The aim is the biaxial strain in the (001) plane at which Ni2AuSn (P4/mmm) has a density of 11.965 g/cm³, to within 0.007 g/cm³. Calculations use PBE in the unnamed code. The available settings are 0, +1.2, +2.4 and +3.6 %. No other setting can be run.

The search begins at 0 %, with a result of 12.021 g/cm³.

It is known that stretching a crystal usually lowers its density. Because the current value is too high, the next run used +1.2 % and obtained 11.967 g/cm³. That result is within the tolerance, and the search stops after two runs.